For Y5Ni2Bi (I4/mcm), we look for the biaxial strain in the (001) plane at which the in-plane stress equals −0.4 GPa within a tolerance of 0.1 GPa. The answer is found by running PET-OMAD-S calculations in UPET at several settings. Because runs are possible only at -2.4, -1.2, +1.2 and +2.4 %, any setting outside this list lies beyond what the data set can address.

At +1.2 %, the starting point, the calculation yields 0.6 GPa.

The result up to here was too high. Given that more stretching needs more tensile stress, the appropriate next setting was −2.4 %, and it gave −1.1 GPa.

According to a linear estimate based on the last two runs, the target is reached at about −0.9 %. The nearest available setting is −1.2 %, where the result is −0.4 GPa.

This is within the tolerance of the target, so the search ended here after three runs.

The runs described above are summarised in the table that follows, listed in the order in which they were run.

<table>
<tr><th>strain (%)</th><th>in-plane stress (GPa)</th></tr>
<tr><td>1.2</td><td>0.6</td></tr>
<tr><td>−2.4</td><td>−1.1</td></tr>
<tr><td>−1.2</td><td>−0.4</td></tr>
</table>